Searching crystals that contain zirconium for a target elastic constant C11

Among 10 crystals that contain zirconium, which one has an elastic constant C11 of 130.2 GPa, within 6.0 GPa? We calculate the elastic constant C11 one candidate at a time with SevenNet-l3i5 in SevenNet 0.13.0.

The earlier calculations give us the formation energy of every candidate, as the table shows:

```
candidate   structure  formation energy (eV/atom)
ZrHf             R-3m                        0.02
ZrSi        rock salt                       -0.70
ZrW2Si2        I4/mmm                       -0.42
ZrAgSiAs       P4/nmm                       -0.53
ZrTiSn2O6      P4/mmm                       -2.21
ZrCo3      Cu3Au type                       -0.22
Ca2ZrHfO6      P4/mmm                       -3.15
LiZrSiAs       P4/nmm                       -0.80
ZrHfTaN3         P3m1                       -1.48
ZrHfNb2O8        P422                       -2.83
```

We lean on earlier results for crystals that contain zirconium here, which show that those with a higher formation energy mostly have a lower elastic constant C11.

We start with ZrTiSn2O6, and its elastic constant C11 comes out as 260.3 GPa.

The result is too high, so a crystal with a higher formation energy comes next: ZrCo3, with a formation energy of -0.22 eV/atom. It gives 215.6 GPa.

The value lies above the target. A crystal with a higher formation energy should help, so ZrHf (0.02 eV/atom) is next, giving 133.7 GPa.

So this is the crystal we were looking for.